The problem is to find the strain along [0001] under uniaxial stress at which the volume per atom of BaInAuAs2 (P3m1) reaches 27.709 Å³, within 0.060 Å³. Calculations with rev-vdW-DF2 in VASP 6.6.1 are used to answer it. The search is restricted to the settings at which runs can be performed, namely -3, -1.5, 0, +1.5 and +3 %.

We begin at 0 %, which yields 28.020 Å³.

As the value found so far is too high and stretching a crystal usually gives it more volume, the search continues with -3 %. The result at this setting is 27.479 Å³.

A straight line through the last two runs reaches the target at about -1.7 %. The nearest available setting is -1.5 %, which gives 27.744 Å³.

This value is close enough to 27.709 Å³, and the search is complete after three runs.